The question is at what thickness of a film with (100) faces the work function of Ga3Co (P4_2/mnm) equals 4.660 eV, give or take 0.003 eV. Each run is an LDA calculation in CP2K. All structures had been relaxed with PBE before these calculations. Keep in mind that runs are restricted to 6.3, 9.4, 12.5 and 15.7 Å.

At 9.4 Å, the result is 4.573 eV. The value is below the target. To see which way the setting acts, we try 6.3 Å and get 4.415 eV. That step made things worse. Going the other way, to 12.5 Å, gives 4.662 eV. That is within the tolerance, so the search stops here.